LiGa2Pd (Heusler): setting the lattice parameter a by pressure

Goal: find the pressure at which the lattice parameter a of LiGa2Pd (Heusler) reaches 5.905 Å, within 0.010 Å. Calculations with r2SCAN in the unnamed code are used to answer this. We can run at 0, 5, 10 and 15 GPa, with nothing in between.

The search starts at 0 GPa, which gives 6.108 Å. With the value too high and the fact that pressure usually shortens the lattice parameters, 10 GPa is the next setting to run. It yields 5.942 Å. Not far enough yet. Continuing to 15 GPa yields 5.877 Å. Search ends without a match. The target of 5.905 Å lies between the results for 10 GPa and 15 GPa, which are neighbouring settings, but neither is within tolerance. Closest is 15 GPa at 5.877 Å. A straight line between the two results reaches the target at about 12.8 GPa.